For Ti2AlN (P6_3/mmc), the biaxial strain in the (0001) plane is varied until the density comes to 4.25 g/cm³, within 0.01 g/cm³. The calculations use WC in Quantum ESPRESSO 7.5. Calculations are limited to -2.4, -1.2, 0, +1.2 and +2.4 %.

Starting at -2.4 % gives 4.55 g/cm³. Because stretching a crystal usually lowers its density, a value that is too high calls for a move toward 0 %. That run gives 4.39 g/cm³.

A straight line through the last two runs reaches the target at about +2.1 %. The nearest available setting is +2.4 %, which gives 4.25 g/cm³. This matches the target within tolerance. Three runs in total.